Worked exercise: using PET-MAD-S 1.6 in UPET 0.3.1, determine the pressure for which the lattice parameter a of AlRu (CsCl type) equals 2.9474 Å to within 0.0020 Å. The settings at which a run can be made are 0, 2.5, 5 and 7.5 GPa, and none besides.

We begin at 0 GPa and obtain 2.9807 Å. It is known that pressure usually shortens the lattice parameters. With the present result too high, that points us towards 2.5 GPa, and the calculation there gives 2.9686 Å. Drawing a straight line through the two most recent results, we expect the target near 6.9 GPa. We therefore run at 7.5 GPa, the closest setting to hand, and obtain 2.9466 Å. This is within the tolerance, so the search stops here.

The table that follows lists each run in turn, in the order in which it was made.

```
pressure (GPa)	a (Å)
0	2.9807
2.5	2.9686
7.5	2.9466
```